The task was to find a crystal with a band gap of 0.97 eV, within 0.10 eV, among 10 crystals of space group Cmmm. Calculations used HSE06@PBE in GPAW, one crystal after another. The crystal structures had been relaxed with r2SCAN before these calculations.

For each candidate, the mean atomic mass was known in advance. The table gives it.

```
candidate   mean atomic mass (u)
LuNbO4                        55
SrZr2PbO6                     57
TaBi2SbO8                     71
Ta2O5                         63
HgPt3O6                       88
SnSiO4                        35
Sr2Cl2O                       52
Sr2OF2                        46
ZrSn2Pb3O9                    73
YNbO4                         41
```

Among crystals of space group Cmmm, a higher mean atomic mass had mostly gone with a smaller band gap in earlier results. We used this to choose. Sr2OF2 was calculated first. The band gap was 4.48 eV. That was too high. So a crystal with a higher mean atomic mass came next: HgPt3O6, with 88 u. It gave 0.98 eV. The crystal matched the target. We stopped here.